### Finding the biaxial strain in the (110) plane that gives La2Ti2O7 (Fd-3m) a chosen volume per atom

Our question: at what biaxial strain in the (110) plane does the volume per atom of La2Ti2O7 (Fd-3m) reach 13.198 Å³, within 0.020 Å³? We answer it with PBEsol calculations in GPAW 26.7.0. The available settings are 0, +1, +2 and +3 %. No values in between can be computed here.

We begin with a run at 0 %. It returns 12.710 Å³.

Physics tells us that stretching a crystal usually gives it more volume. The value is too low, so we step to +2 %. The result is 13.029 Å³.

A linear estimate gives about +3.1 %. We pick +3 %, the closest available setting. The run gives 13.197 Å³.

This is within the tolerance, and the search ends. In total we made three runs.